Calculations at the G0W0@PBE level with ABINIT were used to find the strain along [0001] under uniaxial stress for which the band gap of Al3AsP2 (P3m1) equals 2.002 eV to within 0.006 eV. The crystal structures had been relaxed beforehand with PBEsol. Only the settings -1.5, -0.75, 0, +0.75 and +1.5 % could be sampled in the calculations.

The search was started at 0 %, where 1.947 eV was found. As the result fell short of the target and one run does not indicate the direction, a second calculation was performed at -1.5 %, yielding 1.998 eV. This is within the tolerance, and the search was therefore ended.